Using PBEsol in GPAW 26.7.0, we search for the pressure at which the density of ZnGeN2 (R3m) equals 6.346 g/cm³, give or take 0.020 g/cm³. Since calculations could be done at 0, 3, 6 and 12 GPa only, the question must be answered among these values.

The first run, at 0 GPa, gives 5.968 g/cm³. Because pressure raises the density and the current value is too low, the search moves to 6 GPa. The result there is 6.170 g/cm³. Drawing a straight line through the last two results, we expect the target near 11.2 GPa. We therefore run at 12 GPa, the closest available setting, and obtain 6.351 g/cm³. This is within the tolerance, so the search ends here.